Screening crystals that contain zirconium for a target effective hole mass

Which of 14 crystals that contain zirconium has an effective hole mass of 0.531 mₑ, within 0.080 mₑ? I calculate the effective hole mass with PBEsol in VASP 6.6.1, one candidate at a time.

Earlier calculations provide the band gap for all candidates, as follows.

```
candidate,band gap (eV)
LaZrNO2 (I2_12_12_1),2.20
ZrTi3O8 (Pmmm),1.81
ZrPdGe (half-Heusler),0.68
ZrNiSn (half-Heusler),0.50
ZrSiGeN4 (I2_12_12_1),2.61
ZrTiO4 (I-4m2),2.23
Zr2HfTiS6O2 (C2),0.65
ZrAl2PbO6 (P4/mmm),1.83
NaScZr2O6 (Pmm2),2.94
ZrHfGe2O8 (I-4m2),4.23
ZrGe2SnO6 (I4mm),1.58
ZrHf2Si4SnO16 (P-4m2),3.26
ZrSn3O8 (Immm),1.70
ZrSe2 (Pca2_1),0.46
```

Earlier results for crystals that contain zirconium show that those with a larger band gap mostly have a larger effective hole mass. I use this to choose the next candidate. First I calculate LaZrNO2 and get 1.176 mₑ. That is too high, so I take a crystal with a smaller band gap next: ZrGe2SnO6, whose band gap is 1.58 eV. It gives 1.066 mₑ. The result is above the target. Next is ZrPdGe, with a smaller band gap of 0.68 eV, which gives 0.522 mₑ. This is the crystal I was looking for, so the search ends here.